We look for the crystal among 14 crystals that contain nitrogen whose mean nearest-neighbour distance is 2.19 Å, within 0.03 Å, and calculate the mean nearest-neighbour distance of one candidate at a time with PBEsol in GPAW. The following table gives the known mean atomic mass of all candidates.

| candidate | structure | mean atomic mass (u) |
|---|---|---|
| HfSi2N4 | R3m | 42 |
| NaNO2 | Imm2 | 17 |
| TaWCN | P3m1 | 98 |
| Sc3InN | Pm-3m | 53 |
| ZrTiN2 | P-6m2 | 42 |
| SiGe5N8 | I-4 | 36 |
| SrHgN | P4_2/mmc | 101 |
| WMo2N3 | P-6m2 | 70 |
| HfSiGeN4 | Pm | 48 |
| Co2NF | R3m | 38 |
| SrMgAgN | F-43m | 58 |
| SiGeSnN4 | Cm | 39 |
| Hf5GeN8 | R-3m | 77 |
| CrMoN3F3 | Cm | 31 |

Earlier results for crystals that contain nitrogen show that those with a higher mean atomic mass mostly have a larger mean nearest-neighbour distance, and this guides the choice of the next candidate. For the first candidate, SrHgN, the calculation gives 2.35 Å. Too high, so we pick a crystal with a lower mean atomic mass. The choice is Hf5GeN8, at 77 u, which gives 2.08 Å. The result falls short of the target. We turn to a crystal with a higher mean atomic mass, TaWCN with 98 u, and obtain 2.20 Å. This matches the target of 2.19 Å, and the search stops after three runs.